Crystals that contain gallium screened for a target maximum zone-centre phonon frequency without LO shift

Target: maximum zone-centre phonon frequency without LO shift of 724.0 cm⁻¹, within 20.0 cm⁻¹, among 15 crystals that contain gallium. Method PBEsol, program unnamed, one candidate per run.

The table below lists the bulk modulus for each candidate, as obtained in earlier calculations.

```
candidate,structure,bulk modulus (GPa)
GaAg2BS4,I-4,85.86
AlGaSe3,R-3,76.48
Al2GaB3P6,P3m1,109.99
GaInSb2,R-3m,59.98
GaAlSb2,I-42d,52.86
MgGa3Pt,I4mm,86.18
AlGa2In2As5,I-4m2,63.67
Na2GaCoO4,C2/m,136.70
AlGa4InAs6,Cm,67.08
LaGaRu,P4/nmm,65.74
AlGa4InP6,R3,81.24
Li3AlGa2O6,P-31m,131.27
GdGa3O6,R3,174.47
Ga2In5As7,R3m,58.09
ThGa2C,R-3m,97.72
```

Previous results show that, for crystals that contain gallium, the bulk moduli and maximum zone-centre phonon frequencies without LO shift mostly rise together: a higher bulk modulus goes with a higher maximum zone-centre phonon frequency without LO shift. The choice was made accordingly.

The search begins with GaAlSb2, which gives 312.7 cm⁻¹.

Since the result is too low, Al2GaB3P6 follows, its bulk modulus being higher at 109.99 GPa. It gives 729.0 cm⁻¹.

This result meets the target of 724.0 cm⁻¹, so the crystal sought has been found, after two runs.